## HfFe2 (cubic Laves): share of Hf replaced by Ta required for a given distance to the site's neighbours

For HfFe2 (cubic Laves), the distance to the site's neighbours is to be brought to 2.9184 Å, within 0.0010 Å, by choice of share of Hf replaced by Ta. Each run is a calculation with r2SCAN in the unnamed code. Admissible settings: 0, 6.25, 12.5 and 25 %. No intermediate values can be computed.

A first calculation at 0 % returns 2.9465 Å.

The first run used a setting at one end of the range, and its value was too high. Only settings on one side remain, so the next run uses 6.25 %. It gives 2.9263 Å.

Right direction, too short a step. The next run, at 12.5 %, gives 2.9222 Å.

The last step went the right way but not far enough, so the next run is at 25 %, further on. It gives 2.9182 Å.

The result lies within the tolerance, and the search stops here, after four runs.